For CsYTi2O6 (P4/mmm), find the pressure that gives a density of 5.75 g/cm³, to within 0.02 g/cm³. You compute each setting with PBE in Quantum ESPRESSO. You can run the calculation only at 0, 2.5, 5, 7.5 and 10 GPa.

Run one uses 0 GPa and returns 5.52 g/cm³. The current value is too low. From physics we know that pressure raises the density, so 5 GPa is the sensible next choice. It yields 5.68 g/cm³. A straight line through the two latest points meets the target at roughly 7.2 GPa. At 7.5 GPa, the nearest setting, the result is 5.75 g/cm³. With this result the search is complete.